**Choice of the biaxial strain in the (10-10) plane for a given volume per atom of CuScO2 (P6_3/mmc)**

The aim is to find the biaxial strain in the (10-10) plane at which CuScO2 (P6_3/mmc) has a volume per atom of 12.400 Å³, to within 0.040 Å³. Calculations use PET-OMat-S+D3(BJ) in UPET 0.3.1. The available settings are -2.4, -1.2, 0, +1.2 and +2.4 %. No other settings can be run.

First run: 0 %, giving 12.740 Å³.

The current result is too high. It is known that stretching a crystal usually gives it more volume. This points to -1.2 %, which gives 12.560 Å³.

Drawing a straight line through the last two results gives about -2.3 %. At -2.4 %, the nearest setting, the result is 12.379 Å³.

That is close enough to 12.400 Å³. No further runs are needed.

The table below lists all runs in the order they were made.

| strain (%) | volume per atom (Å³) |
|---|---|
| 0 | 12.740 |
| -1.2 | 12.560 |
| -2.4 | 12.379 |